This part of the work searches over biaxial strain in its plane for MoO3 (single layer) until its film height matches 6.39 Å to within 0.01 Å, using r2SCAN calculations in GPAW. The available settings are -2, 0, +1 and +2 %, and nothing in between can be run.

Starting from +1 %, we get 6.17 Å.

This falls short of the target, and a single run gives no direction, so we added a run at -2 %. The result is 6.39 Å. We are now within the tolerance of the target, so no further runs are needed. In total the search took two runs.